To answer at which biaxial strain in the (001) plane the minimum optical phonon frequency of ScNi (CsCl type) reaches 212 cm⁻¹ within 1 cm⁻¹, runs with r2SCAN in VASP 6.6.1 are carried out. Within this work, runs are possible at -3, -1.5, +1.5 and +3 % and at no other settings.

First, -1.5 % is tried, giving 206 cm⁻¹. One run does not reveal in which direction a higher value lies, so a second run is made at +1.5 %. The result is 194 cm⁻¹.

From a straight line through the last two points, about -3.0 % should reach the target. Running at the nearest setting, -3 %, gives 212 cm⁻¹. Since this result is close enough to the target of 212 cm⁻¹, the search ends.